Our target is a lattice parameter c of 19.215 Å for MoAsBr (R3m), within 0.020 Å, and the setting to vary is the pressure. Each run is a PBE+D3(BJ) calculation in GPAW. Any answer has to come from a short list, since runs are available at 0, 0.5, 1 and 2 GPa and nowhere in between.

We begin at 0 GPa, which yields 19.312 Å. So far the value is too high. Since pressure usually shortens the lattice parameters, the next setting to try is 1 GPa, which gives 19.109 Å. A straight line through the last two runs reaches the target at about 0.48 GPa. The nearest available setting is 0.5 GPa, which gives 19.205 Å. Close enough to the target of 19.215 Å, that result ends the search.